Finding the share of I replaced by Cl that gives CuI (zinc blende) a chosen density

This section records a search for the share of I replaced by Cl at which the density of CuI (zinc blende) equals 5.80 g/cm³ to within 0.08 g/cm³. All runs used PBEsol in Quantum ESPRESSO 7.5. The answer has to come from runs at 0, 25, 50, 75 and 100 %, as I cannot run at any other setting.

The first run, at 100 %, gives 4.45 g/cm³. My first run used a setting at one end of the range, and its value came out too low. That leaves only the settings on one side, so I ran 50 % next. It gives 5.44 g/cm³. Taking the last two runs and joining them by a straight line gives about 32 % for the target. Running 25 %, the closest available, gives 5.77 g/cm³. I accepted this value, since it lies within the tolerance, and made no further runs.